## Screening crystals that contain lithium for a target Debye temperature

This search looks for a crystal with a Debye temperature of 230.5 K, within 10.0 K, among 12 crystals that contain lithium. Each candidate in turn gets a PET-OMAD-S calculation in UPET.

From earlier calculations, the volume per atom of every candidate is already known:

| candidate | structure | volume per atom (Å³) |
|---|---|---|
| LiAl2Pd | Heusler | 13.8 |
| LiPt2 | cubic Laves | 16.5 |
| LiScTeS | Pmm2 | 21.7 |
| NaLi2AgS2 | P-4m2 | 18.1 |
| RbLi3I4 | Pm-3m | 34.0 |
| Li6ZnS4 | P6_3mc | 15.8 |
| Li3NbTe2S2 | Cmm2 | 30.5 |
| Li2HfF6 | P-31m | 10.9 |
| Li2YSbTe2Se2 | P2/m | 25.2 |
| LiIn2Rh | Heusler | 16.6 |
| Li2CdGe2Sn | R3m | 20.8 |
| SrLiP | P6_3/mmc | 21.5 |

For crystals that contain lithium, earlier results indicate that the volume per atom and the Debye temperature mostly move in opposite directions. The search therefore picks candidates by their volume per atom.

The first candidate is LiIn2Rh, with a Debye temperature of 276.5 K.

To bring the result down toward the target, we choose a larger volume per atom: Li2CdGe2Sn with 20.8 Å³, giving 244.1 K.

The last two results suggest, by a linear estimate, a volume per atom of about 22.6 Å³, so the next candidate is LiScTeS (21.7 Å³). Its result is 337.9 K.

Contrary to the rule of thumb, LiScTeS lands further from the target, which shows that the volume per atom is not the only factor. We continue. To bring the result down toward the target, we choose a larger volume per atom: RbLi3I4 with 34.0 Å³, giving 157.7 K.

A linear estimate from the last two results points to a volume per atom near 29.0 Å³. The closest remaining candidate is Li3NbTe2S2, at 30.5 Å³, and it yields 130.0 K.

The value for Li3NbTe2S2 departs from the target instead of approaching it, so the volume per atom alone does not guide the search reliably. Further candidates follow. Since the value is too low, the next choice is Li2YSbTe2Se2, with a smaller volume per atom of 25.2 Å³. The calculation returns 233.8 K.

This meets the target of 230.5 K, and the search stops after six runs.